Searching crystals that contain silicon for a wanted volume per atom

Using CHGNet 0.3.0 in the chgnet package, I compute the volume per atom of one candidate after another among 12 crystals that contain silicon until one is at 10.05 Å³ to within 0.50 Å³. Candidates with their mean atomic mass, known in advance:

```
candidate	mean atomic mass (u)
SiC (P3m1)	20.0
Si2GeO6 (C222)	25.0
NiSi2 (fluorite)	38.3
Si2GeC (P3m1)	35.2
SiGeO4 (P321)	27.5
InSi (rock salt)	71.5
Co4SiGe (P-6m2)	56.1
Pd4SiGe3 (P2_1/m)	84.0
SiGe (P-6m2)	50.4
LiSiNO (Pca2_1)	16.3
Si3Ge (P-4m2)	39.2
Rb2SiI5Br (I4mm)	101.5
```

Previous results for crystals that contain silicon link a higher mean atomic mass with a larger volume per atom in most cases, and I choose the next candidate with that in mind.

Candidate 1 is Si2GeO6. Result: 14.90 Å³. That is too high, so next is a crystal with a lower mean atomic mass: LiSiNO, at 16.3 u. It gives 10.01 Å³. Good enough: this crystal meets the target, and it took two runs.